We want the biaxial strain in the (11-20) plane at which the minimum direct gap of YSc3In4N8 (P3m1) comes to 1.27 eV, give or take 0.01 eV, and we are finding it with r2SCAN in VASP. Only -3, -2, -1 and 0 % are open to us as settings for the runs.

Starting from 0 %, we get 1.33 eV. A value that is too high from the very end of the range narrows things down to one side. Our next run therefore used −2 %, and it returned 1.19 eV. The linear estimate from the two most recent runs is about −0.9 %, so we went to the nearest available setting, −1 %. That gives 1.27 eV. That result falls inside the tolerance, which completes the search.